Among 10 crystals that contain hafnium, which one has an effective hole mass equal to 0.8 mₑ, to within 0.1 mₑ? We answer this by calculating the effective hole mass of candidates in turn, using LDA in SIESTA 5.4.2. All geometries were taken from earlier relaxations with r2SCAN.

The table below gives the band gap of each candidate, taken from earlier calculations.

```
candidate,structure,band gap (eV)
HfO2,rutile,3.682
SrHf2Si6PbO18,P312,3.959
HfSiC2,P6_3mc,1.041
Sr2HfPbO6,Fm-3m,2.394
HfO2,Pbca,4.098
CaHf2PbO6,Amm2,3.222
ZrHfSi2O8,P2,3.065
HfSi3PbO9,P-6c2,3.552
HfGeN2O,Cc,3.407
HfS2,Pca2_1,0.985
```

For crystals that contain hafnium, earlier results indicate that the effective hole mass is mostly larger where the band gap is larger. We let this steer the search.

1. Take HfGeN2O first. Its calculated effective hole mass is 2.7 mₑ.
2. The result is above the target. The next candidate should have a smaller band gap, and HfSiC2, at 1.041 eV, gives 0.4 mₑ.
3. To bring the value up, we move to ZrHfSi2O8, whose band gap of 3.065 eV is larger. Its result is 1.5 mₑ.
4. Since the value is too high, we choose Sr2HfPbO6, with a smaller band gap of 2.394 eV, and obtain 1.3 mₑ.

After four runs, the position is as follows. The search rule and the values already obtained place the wanted band gap between 1.041 eV and 2.394 eV, yet no remaining candidate lies within those limits. The nearest we came was HfSiC2, with 0.4 mₑ.